The density of In2CdTe2Se2 (C2) is to be brought to 5.29 g/cm³, within 0.01 g/cm³, by choosing the strain along [100] under uniaxial stress. Calculations use PBE in GPAW 26.7.0. Only the settings -3, -1.5, 0, +1.5 and +3 % are available for calculation.

Starting at −3 %, the result is 5.41 g/cm³. The last result was too high. The relevant physical fact is that stretching a crystal usually lowers its density. Accordingly, −1.5 % was chosen next. This run gave 5.37 g/cm³. A linear estimate from the last two runs places the target near +1.5 %. The run at +1.5 %, the nearest available setting, gives 5.30 g/cm³. The deviation from 5.29 g/cm³ is within the tolerance. In total, the search took three runs.